The question is what strain along [010] under uniaxial stress brings the effective electron mass of ZrHfTi2O8 (P2) to 1.946 mₑ, give or take 0.010 mₑ. It is settled by PBEsol calculations in VASP 6.6.1. Runs are possible only at 0, +0.5, +1 and +1.5 %.

A first run is made at 0 %. It gives 2.207 mₑ. Since the first run sat at the edge of the available settings and its value was too high, the remaining settings all lie on one side. Of these, +0.5 % is tried next and gives 2.114 mₑ.

Drawing a straight line through the last two results puts the target near +1.40 %. At +1.5 %, the nearest available, the value is 1.952 mₑ. That is within the tolerance, so the search ends here.